## Dependence of the transverse strain of Fe5CoNi2B8 (Pm) on strain along [100] under uniaxial stress

For Fe5CoNi2B8 (Pm), the strain along [100] under uniaxial stress was sought at which the transverse strain equalled 0.630 % to within 0.060 %. The transverse strain was calculated with MACE-MPA-0 using MACE 0.3.16. Runs were possible only at the following settings: -2, -1, +1 and +2 %.

The search began at +1 %, where the result was -0.293 %. The current value was too low, and because a crystal that is stretched in one direction usually shrinks across it, the search turned to the side this implied. At -2 % the result was 0.594 %. This met the target of 0.630 % within the tolerance, and no further runs were made.